The density of crystals that contain oxygen and the search for a wanted value

The aim of this search is to find which of 14 crystals that contain oxygen has a density of 6.2 g/cm³, within 0.2 g/cm³. The density is calculated with MACE-MPA-0+D3(BJ) in MACE for one candidate at a time. The table below lists the candidates together with their mean atomic mass, which is already known.

| candidate | structure | mean atomic mass (u) |
|---|---|---|
| HfSnPb2O6 | P4mm | 80.8 |
| BaNaTiNbO6 | F-43m | 39.7 |
| Lu2MgO4 | I4/mmm | 62.6 |
| MgZn2O3 | Cmc2_1 | 33.8 |
| BaSrP4O12 | P2/m | 30.0 |
| La2MgTiO6 | P2_1/c | 44.6 |
| ScInO3 | C2/m | 41.6 |
| HfSn3O8 | Immm | 55.2 |
| SrCaHf2O6 | P4mm | 58.1 |
| ZrGeO4 | Cmmm | 38.0 |
| KZr2BiO6 | P4/mmm | 52.7 |
| Sr3Hf2O7 | I4/mmm | 61.0 |
| MgZnCd2O4 | P3m1 | 47.3 |
| LaCuTeO | P4/nmm | 86.5 |

For crystals that contain oxygen, it is known from earlier results that the mean atomic mass and the density mostly rise together: those with a higher mean atomic mass tend to have a higher density. This served as a guide in choosing. For LaCuTeO, the first candidate, the density is 7.3 g/cm³. This is too high, so a crystal with a lower mean atomic mass is tried next: HfSnPb2O6, whose mean atomic mass is 80.8 u. It gives 9.5 g/cm³. With HfSnPb2O6, the result moved in the direction opposite to the one suggested by the mean atomic mass. The rule of thumb is thus only approximate, and the search proceeds. Since the result lies above the target, the next candidate should have a lower mean atomic mass. This is La2MgTiO6, with 44.6 u, and its calculation gives 6.1 g/cm³. This crystal is therefore the one that was sought, found after three runs.